**Finding the share of Te replaced by S that gives BiSbTe2Se (single layer) the band gap I want**

The aim is to locate the share of Te replaced by S for which the band gap of BiSbTe2Se (single layer) comes to 1.29 eV within 0.01 eV, using HSE06 in VASP 6.6.1. The crystal structures were relaxed beforehand with PBEsol. Runs are only possible at 0, 16.7, 66.7, 83.3 and 100 %, so the answer has to come from one of those settings.

Starting at 0 %, the calculation yields 1.12 eV. The first run used the setting at the very end of the range, and its result was too low, so the search continued with the settings on the only side left, beginning with 16.7 %. It gave 1.20 eV. The direction was right, but the step was too small. Going further, to 66.7 %, yields 1.26 eV. The change was in the right direction, though not enough of it, so the next run continues to 100 %. The result is 1.40 eV. The target is bracketed by the runs at 66.7 % and 100 %. Trying 83.3 %, which lies between the two, gives 1.28 eV. That is within the tolerance of the target, so the search stops here.

Putting the runs together in the order they were made gives the following table.

```
share replaced (%)	band gap (eV)
0	1.12
16.7	1.20
66.7	1.26
100	1.40
83.3	1.28
```